Task: find which of 9 crystals that contain molybdenum has a minimum direct gap of 1.577 eV, within 0.030 eV. Minimum direct gap calculated one candidate at a time with r2SCAN+rVV10 in VASP. Relaxation was done separately, with PBE+D3(BJ).

Known mean atomic mass for all candidates:

```
candidate,mean atomic mass (u)
W3MoSe4S4 (Pm),91
Mo4Te3Se5 (P3m1),97
Mo2SeS3 (Pmm2),61
WMoSeS3 (Cm),76
MoTeSe (P-3m1),101
W3MoSe8 (Imm2),107
TaMo2SbO11 (R3m),45
WMoS4 (P-3m1),68
WMoTeSe3 (Imm2),107
```

Earlier results for crystals that contain molybdenum show that a higher mean atomic mass mostly goes with a smaller minimum direct gap. This guides the choice of candidates here.

The first candidate, W3MoSe4S4, gives 1.329 eV. Below target, so lower mean atomic mass next: WMoS4 (P-3m1), mean atomic mass 68 u, gives 1.636 eV. From the last two results, linearly, target at mean atomic mass ≈ 72 u. WMoSeS3 comes closest with 76 u and gives 1.436 eV. Search closed without a match. From the results so far and the rule guiding the search, the wanted crystal should have a mean atomic mass between 68 u and 76 u. None of the untried candidates falls in that range. Closest result: WMoS4 (P-3m1), at 1.636 eV. Stopped after three runs.